Here is our question. At which biaxial strain in the (001) plane does the density of ZrHfMo2N4 (Pmm2) reach 9.71 g/cm³, within 0.02 g/cm³? We answer it with SevenNet-0 calculations in SevenNet. Keep in mind that only a few settings are available. They are -2, -1, 0, +1 and +2 %.

At 0 %, the first calculation yields 9.68 g/cm³.

The current value is too low. Here the physics helps, since stretching a crystal usually lowers its density. The next setting is therefore -1 %. It gives 9.76 g/cm³.

Between -1 % and 0 % there are no more settings to try. The target of 9.71 g/cm³ sits between their two results. Both results fall outside the tolerance. We report 0 % as the closest, with 9.68 g/cm³. A straight line through both results meets the target near -0.4 %.